For FeC5O5 (C2/c), I want the pressure that puts the band gap at 6.295 eV, within 0.030 eV. The runs use DD-r2SCANH in VASP 6.6.1. The crystal structures had been relaxed with r2SCAN+D3(BJ) before these calculations. I can give results for 0, 1.5, 3 and 4.5 GPa only, since these are the settings at which runs are possible.

My first run is at 0 GPa and yields 6.821 eV.
At the extreme setting used first, the computed value is too high. The remaining settings lie on a single side, and 1.5 GPa is taken next. It gives 6.490 eV.
A linear estimate from the last two runs puts the target near 2.4 GPa, so I run at 3 GPa, the closest available setting. It gives 6.309 eV.
That is close enough to the target of 6.295 eV, and the search ends here.